The goal is a crystal with a transverse speed of sound of 4.1 km/s, within 0.1 km/s, from among 8 crystals of three elements. Each candidate is computed separately using CHGNet 0.3.0 in the chgnet package.

Earlier calculations provide the following mean nearest-neighbour distance for the candidates.

| candidate | structure | mean nearest-neighbour distance (Å) |
|---|---|---|
| MgFe2O4 | spinel | 2.01 |
| ScFe3O6 | R3 | 2.01 |
| TaVO4 | I-4m2 | 2.00 |
| W3MoO12 | Im-3m | 1.93 |
| HfNiO3 | R-3 | 2.05 |
| Sc2Si2O7 | C2/m | 1.72 |
| ScInO3 | R3c | 2.10 |
| HfWO5 | Pmma | 1.94 |

For crystals of three elements, earlier results indicate that the transverse speed of sound is mostly lower where the mean nearest-neighbour distance is larger. This serves as a guide. The search starts with W3MoO12, which gives 3.9 km/s. This is too low, so a crystal with a smaller mean nearest-neighbour distance is next: Sc2Si2O7, with 1.72 Å. It gives 4.1 km/s. The target was 4.1 km/s. This crystal meets it within the tolerance, so the search stops here.